## Matching a target effective hole mass among crystals that contain tin

Using mBJ in VASP, we calculate the effective hole mass of 11 crystals that contain tin one after another until one reaches 0.63 mₑ within 0.08 mₑ. Before these calculations, the crystal structures are relaxed with PBEsol.

Earlier calculations report the band gap of all candidates, and the table below summarises these values.

| candidate | structure | band gap (eV) |
|---|---|---|
| Mg2CdSnO4 | Imm2 | 1.982 |
| SnC2O6 | C2 | 4.560 |
| Hf2NiPtSn2 | R3m | 0.629 |
| HfSnPb2O6 | P4/mmm | 3.681 |
| Ge4SnTe2Se3 | R3m | 0.432 |
| SiGeSn2O8 | Pmmm | 2.894 |
| Si2SnCO8 | Immm | 3.838 |
| Cs2SnPbI6 | P4/m | 1.216 |
| Si8GeSnC10 | Pm | 1.835 |
| Mg4ZnSnO6 | P2/m | 1.300 |
| Sc2Sn2Te4Se | Cm | 0.590 |

Among crystals that contain tin, a larger band gap mostly goes with a larger effective hole mass in earlier results. We use this trend to choose the next candidate.

We start with Si2SnCO8, whose effective hole mass comes out at 2.03 mₑ.

This is too high, so we turn to a crystal with a smaller band gap: Cs2SnPbI6, with 1.216 eV, gives 0.16 mₑ.

The straight line through the last two results meets the target at a band gap of about 1.875 eV, so Si8GeSnC10, with 1.835 eV, comes next. It gives 0.65 mₑ.

This crystal meets the requirement, and no further candidates need checking.